The aim is to find, among 8 crystals of space group P6/mmm that contain boron, one with a density of 7.472 g/cm³ (tolerance 0.100 g/cm³). Each candidate is calculated in turn with rSCAN in VASP.

Mean atomic mass is available for all candidates beforehand:

\begin{tabular}{lr}
\hline
candidate & mean atomic mass (u) \\
\hline
AlB2 & 16 \\
TiB2 & 23 \\
YB2 & 37 \\
NbB2 & 38 \\
VB2 & 24 \\
TaB2 & 68 \\
ZrB2 & 38 \\
MoB2 & 39 \\
\hline
\end{tabular}

Earlier results for crystals of space group P6/mmm that contain boron show that those with a higher mean atomic mass mostly have a higher density. That guides the choice here. Starting with VB2, the density comes out as 5.174 g/cm³. The result is too low. YB2, whose mean atomic mass is 37 u and so higher, gives 5.068 g/cm³. YB2 breaks the expected trend, which shows that mean atomic mass does not account for everything. Since the value is too low, a higher mean atomic mass is needed. MoB2, with 39 u, gives 7.453 g/cm³. This crystal meets the target within the tolerance. Total: three runs.